We look for a crystal among 9 crystals that contain sulfur whose shear modulus is 22 GPa, to within 1 GPa. Candidates are calculated one by one with MACE-MPA-0+D3(BJ) in MACE. We already have the volume per atom of every candidate from earlier calculations. These values are:

| candidate | structure | volume per atom (Å³) |
|---|---|---|
| Ga3In9Te2Se9S | P31m | 29.232 |
| CuSO3 | P2_1/m | 12.176 |
| ZnCdSeS | R3m | 24.035 |
| W2MoSeS5 | Cm | 18.096 |
| BeCd3Se2S2 | Cmm2 | 23.426 |
| Na3PS4 | I-43m | 20.323 |
| Bi3Sb3Te6SeS2 | Cm | 30.376 |
| SiGeS4 | Pbcm | 24.593 |
| Sn4Se3S5 | P3m1 | 23.513 |

Earlier results for crystals that contain sulfur show that those with a larger volume per atom mostly have a lower shear modulus. This guides the choice of the next candidate. For the first candidate, SiGeS4, the shear modulus comes out as 7 GPa. The value lies below the target. The next candidate, Na3PS4, has a smaller volume per atom of 20.323 Å³ and yields 9 GPa. Too low. Moving to a smaller volume per atom, the search takes CuSO3, at 12.176 Å³, which returns 22 GPa. The search therefore ends with this crystal.